We determine, with PBE0@PBE in GPAW 26.7.0, the strain along [001] under uniaxial stress at which HfSnO4 (Cmmm) attains a minimum direct gap of 4.70 eV to within 0.01 eV. Structures were relaxed beforehand with PBE. The accessible settings are restricted to -1, -0.5, 0, +0.5 and +1 %.

At +1 %, the result is 4.59 eV. The first run, at an extreme setting, gave a value too low, so only settings on one side remain. 0 % is next and gives 4.65 eV. From a straight line through the last two points, the target lies near −0.83 %. The run at −1 %, closest to it, yields 4.70 eV. With this result within tolerance, the search for 4.70 eV ends.